We want the minimum direct gap of KNbO3 (R3m) to come to 2.899 eV, within 0.010 eV, by changing the pressure. Calculations with PBEsol in Quantum ESPRESSO show when it does. Only the settings 0, 2, 4 and 6 GPa are available for runs.

We start at 4 GPa and get 2.809 eV. Too low. To learn which way to move, we run a second time at 2 GPa and get 2.899 eV. This meets the target within the tolerance, and the search ends.